We want the strain normal to the plane of FeCoMo4B4 (P4/m) to come to 1.549 %, give or take 0.100 %, and we look for the biaxial strain in the (110) plane that does this. Each run is a PBE calculation in VASP 6.6.1. We can only run the calculation at the following settings: -2, -1, +1 and +2 %.

We start at +2 % and obtain -1.400 %. The current value is too low, and since a crystal that is stretched in a plane usually gets thinner across it, we choose +1 % for the next run. It yields -0.714 %. From the last two runs, a straight line suggests -2.3 %. We take the nearest available setting, -2 %, and obtain 1.548 %. This matches the target of 1.549 % within the tolerance, so the search stops after three runs.